## Finding the thickness of a film with (001) faces that gives AlGaO3 (C2/m) a chosen surface energy

Target: a surface energy of 1.325 J/m² ± 0.001 J/m² for AlGaO3 (C2/m). Setting varied: thickness of a film with (001) faces. Method: PBEsol, run in Quantum ESPRESSO. The accessible settings are limited to 5.6, 11.1, 16.7 and 22.2 Å.

At 11.1 Å the first run gives 1.310 J/m². The result falls short of the target. A second run, at 16.7 Å, shows the direction and gives 1.323 J/m².

Since the last step fell short, the search goes on to 22.2 Å, which gives 1.325 J/m². At 22.2 Å the value is 1.325 J/m², which meets the target of 1.325 J/m². The search took three runs.